Finding the pressure that gives HfSnS4 (P-3m1) a chosen band gap

Which pressure gives HfSnS4 (P-3m1) a band gap of 0.455 eV? A result within 0.010 eV counts as a hit. Runs are made with LDA in Elk. Before these calculations, all structures were relaxed with PBE+D3(BJ). Only a fixed set of settings is available. These are 0, 0.5, 1 and 2 GPa.

The first setting tried is 0 GPa. It yields 0.713 eV.

The first run was made at an extreme setting. Its result was too high. That leaves only the settings on one side. The next choice is 0.5 GPa, which gives 0.637 eV.

The last two runs give a linear estimate of about 1.70 GPa. The nearest available setting is 2 GPa. There we get 0.453 eV.

The result agrees with 0.455 eV within the tolerance. The search ends after three runs.